Which of 14 crystals of space group Pnnm has a maximum zone-centre phonon frequency without LO shift of 415.2 cm⁻¹, within 20.0 cm⁻¹? The maximum zone-centre phonon frequency without LO shift is calculated for one candidate at a time with PBEsol in the unnamed plane-wave code.

The table lists the bulk modulus of every candidate, taken from earlier calculations.

```
candidate  bulk modulus (GPa)
CaI2                       19
MgNb2S4                    92
OsP2                      228
CaF2                       68
NbMoN2                    356
CaBr2                      21
TiMoN2                    336
FeP2                      201
HfMoN2                    311
CaCl2                      21
Pt2B                      254
VMoN2                     367
LiCr3O8                    50
MgCl2                      37
```

The choice of candidate follows a pattern seen earlier for crystals of space group Pnnm. Where the bulk modulus is higher, the maximum zone-centre phonon frequency without LO shift is mostly higher as well.

First comes NbMoN2, whose maximum zone-centre phonon frequency without LO shift is 621.3 cm⁻¹. The last value is too high. A lower bulk modulus points to OsP2, at 228 GPa, which gives 537.1 cm⁻¹. A straight line through the last two results puts the target at a bulk modulus of about 43 GPa. Of the remaining candidates, MgCl2 comes nearest, with 37 GPa, and it gives 316.7 cm⁻¹. Based on a straight line through the last two values, the target lies at a bulk modulus of approximately 122 GPa. The closest candidate not yet calculated is MgNb2S4, at 92 GPa, and its result is 434.5 cm⁻¹. After four runs, MgNb2S4 gives 434.5 cm⁻¹ and meets the target.